## Screening crystals that contain aluminium for a target maximum zone-centre phonon frequency without LO shift

The target is a maximum zone-centre phonon frequency without LO shift of 346 cm⁻¹, within 10 cm⁻¹. There are 17 crystals that contain aluminium to choose from. Each is calculated in turn with GFN1-xTB in tblite 0.8.0. All candidates have a known mean atomic mass. The table gives these values.

```
candidate          mean atomic mass (u)
AlGa2In3P6 (P31m)                  58.1
Al2AsP (I-42d)                     40.0
AlGaInAs3 (Cm)                     72.7
Al2In2SbAs3 (R3m)                  78.8
Al5GaAs5P (Cm)                     50.9
AlB4As5 (Fmm2)                     44.5
AlIn5P6 (P3m1)                     65.6
Al2Ga2InP5 (Imm2)                  46.3
Al2Ga2SbP3 (Amm2)                  51.0
AlGa4As5 (I-4)                     68.0
Al2Ga3As5 (R3m)                    63.8
Al7GaAs4P4 (Pmm2)                  42.6
AlP (zinc blende)                  29.0
Al3Ga2As2P3 (Cm)                   46.3
Al3BAsP3 (Pmm2)                    32.4
AlGa3InP5 (R3m)                    50.6
Al5As4P (Cm)                       46.6
```

We choose candidates using a trend in earlier results for crystals that contain aluminium. In these, the maximum zone-centre phonon frequency without LO shift is mostly lower when the mean atomic mass is higher.

1. Al3BAsP3 is the first candidate. It gives 581 cm⁻¹.
2. Since the value is too high, we move to a higher mean atomic mass. The candidate is AlGa2In3P6 (58.1 u), which gives 383 cm⁻¹.
3. The last two results, on a straight line, put the target near 62.9 u in mean atomic mass. The nearest remaining candidate, Al2Ga3As5 (63.8 u), gives 347 cm⁻¹.

This is the crystal we were looking for. No more candidates are needed.